For Ti3Co3Si2Ge (P-62m), the share of Co replaced by Pt is varied until the volume per atom is 13.975 Å³ within 0.100 Å³. All runs use PET-OMat-S in UPET. No settings other than 0, 33.3, 66.7 and 100 % are available for runs.

At 100 % the result is 15.441 Å³. Because the first run, at the end of the range, already came out too high, the search moves to the remaining side and continues with 66.7 %: 14.678 Å³. The last two runs, joined by a straight line, put the target at about 36 %. The run at 33.3 %, nearest available, gives 13.963 Å³. This is within the tolerance. The search is complete after three runs.

All runs described above are listed below in the order in which they were made.

```
share replaced (%),volume per atom (Å³)
100,15.441
66.7,14.678
33.3,13.963
```